### Search among crystals of space group P3m1 that contain selenium for a given Debye temperature

This search covers 13 crystals of space group P3m1 that contain selenium, and the aim is a Debye temperature of 222 K within 4 K. Candidates are calculated one by one with PET-OMat-S+D3(BJ) in UPET.

For each candidate, the mean nearest-neighbour distance is already known from earlier calculations:

```
candidate     mean nearest-neighbour distance (Å)
Zn3CdTe2SeS                                  2.51
Zn6Te2Se3S                                   2.45
ZnCd2Te2Se                                   2.64
Hg3Te2Se                                     2.76
Mg4Te3Se                                     2.69
Zn3HgSe4                                     2.48
MgCd2Te2Se                                   2.70
MgZnSe2                                      2.48
HgCdSe2                                      2.66
Zn3Te2Se                                     2.54
Cd3Te2Se                                     2.74
Zn2BeSeS2                                    2.26
Zn2Hg2TeSe2S                                 2.50
```

For crystals of space group P3m1 that contain selenium, earlier results point to a link: a larger mean nearest-neighbour distance usually comes with a lower Debye temperature. The search uses this as a guide.

The search opens with Cd3Te2Se, which gives 156 K. The value lies below the target, so the search turns to a smaller mean nearest-neighbour distance and takes Zn3Te2Se, at 2.54 Å. This gives 225 K. Thus the crystal being looked for is found after two runs.